We're looking among 11 crystals of three elements for one with an effective hole mass of 0.84 mₑ, to within 0.07 mₑ. We work through them one by one, using PBEsol in Quantum ESPRESSO 7.5. Earlier calculations give us the minimum direct gap for each candidate, listed here:

<table>
<tr><th>candidate</th><th>structure</th><th>minimum direct gap (eV)</th></tr>
<tr><td>La4Y2O9</td><td>R3</td><td>4.05</td></tr>
<tr><td>GaAlN2</td><td>P4/nmm</td><td>2.22</td></tr>
<tr><td>Sr3NCl3</td><td>Pm-3m</td><td>1.11</td></tr>
<tr><td>Zr3Hf3N8</td><td>R-3m</td><td>0.83</td></tr>
<tr><td>Al3In2P5</td><td>Imm2</td><td>1.16</td></tr>
<tr><td>LaOF</td><td>R-3m</td><td>4.26</td></tr>
<tr><td>MgZn5Te6</td><td>Pmm2</td><td>1.36</td></tr>
<tr><td>Ca2MgO3</td><td>P-3m1</td><td>4.39</td></tr>
<tr><td>Sc2SO2</td><td>P6_3/mmc</td><td>2.66</td></tr>
<tr><td>AlBN2</td><td>Pca2_1</td><td>4.32</td></tr>
<tr><td>Ca2PI</td><td>R-3m</td><td>1.76</td></tr>
</table>

Here's a helpful pattern: among crystals of three elements, the minimum direct gap and the effective hole mass tend to rise together. A larger minimum direct gap mostly means a larger effective hole mass.

1. Our first calculation is for Ca2PI, and it gives 0.64 mₑ.
2. Too low. Next is GaAlN2, whose minimum direct gap is larger at 2.22 eV, and it gives 0.69 mₑ.
3. This is too low. A crystal with a larger minimum direct gap is next. This is Sc2SO2, with a minimum direct gap of 2.66 eV. It gives 0.87 mₑ.

That matches the target of 0.84 mₑ within the tolerance, so this crystal is the one we wanted.